PBEsol calculations in VASP are used to find, among 14 crystals of four elements, one with a formation energy of -2.8052 eV/atom. A result within 0.1000 eV/atom counts as a match. Candidates are calculated one by one. For each candidate, the mean nearest-neighbour distance is known from earlier calculations. The values follow.

| candidate | structure | mean nearest-neighbour distance (Å) |
|---|---|---|
| Ti2NbCo8Cu | Pmm2 | 2.41 |
| Ba2LaAu3O7 | Pmmm | 2.21 |
| Cu3Sn2IN | R3m | 2.18 |
| Sr2NbGaO6 | Fm-3m | 2.13 |
| Ba2HfTiO6 | P4mm | 2.14 |
| Sr4MnPdO6 | C2/m | 2.13 |
| Zr3HfNb4N8 | P-6m2 | 2.21 |
| ScAl2BiO6 | R3 | 1.96 |
| Mg4SiSnO8 | C2/m | 1.90 |
| TaNbRu9W | P3m1 | 2.70 |
| CsCdP3O6 | R3 | 1.77 |
| Sr2GaSbO6 | P4/mcc | 2.10 |
| Zr2HfTiO8 | P-4m2 | 2.03 |
| MnPdTe2Se2 | P2/m | 2.51 |

Earlier data on crystals of four elements link the mean nearest-neighbour distance to the formation energy. A larger mean nearest-neighbour distance there mostly means a higher formation energy. This directs the search.

The first run is for Zr3HfNb4N8. Its formation energy is -1.6224 eV/atom. Too high. ScAl2BiO6 is chosen next for its smaller mean nearest-neighbour distance of 1.96 Å. The result is -2.7467 eV/atom. The search ends with this crystal, after two runs. Its result is within the tolerance.